Reaching a set density in Li2AlGaO4 (C2/m) by changing the biaxial strain in the (001) plane

Target: a density of 4.278 g/cm³ for Li2AlGaO4 (C2/m), with a tolerance of 0.010 g/cm³. We vary the biaxial strain in the (001) plane and calculate each case with r2SCAN in VASP. Any run has to use one of 0, +1, +2 and +3 %. Settings in between are not available.

Starting from 0 %, we obtain 4.312 g/cm³. The current value is too high, and stretching a crystal usually lowers its density. So the next run uses +2 %. The result is 4.190 g/cm³.

From the last two runs, a straight line gives about +0.6 %. Closest available is +1 %, which gives 4.250 g/cm³. 0 % and +1 % are neighbouring settings, and the target of 4.278 g/cm³ lies between their results. Neither result is within the tolerance, though. The closer one is +1 %, at 4.250 g/cm³. A straight line between the two results reaches 4.278 g/cm³ at about +0.5 %.